# LaYAl2O6 (R32) and biaxial strain in the (0001) plane: a step-by-step search for a wanted density

Suppose we want the density of LaYAl2O6 (R32) to be 5.907 g/cm³, within 0.020 g/cm³. At which biaxial strain in the (0001) plane does this happen? We find out through calculations with PBE, run in Quantum ESPRESSO 7.5. Only -2.4, -1.2, 0, +1.2 and +2.4 % are available as settings for the runs, and any answer must be chosen from among them.

The first run is made at 0 % and gives a value of 5.788 g/cm³. Because the current value is too low, we need to push it the other way. Here a basic physical fact helps: stretching a crystal usually lowers its density. Following it, we choose -2.4 % and obtain 6.003 g/cm³. If we draw a straight line through the two most recent results, it meets the target near -1.3 %. We therefore run at -1.2 %, the closest available setting, and get 5.895 g/cm³. The result lies within the tolerance, which means the search is finished. Reaching 5.907 g/cm³ took three runs.

For reference, here are all of these runs again, in the order they were made.

```
strain (%)  density (g/cm³)
0                     5.788
-2.4                  6.003
-1.2                  5.895
```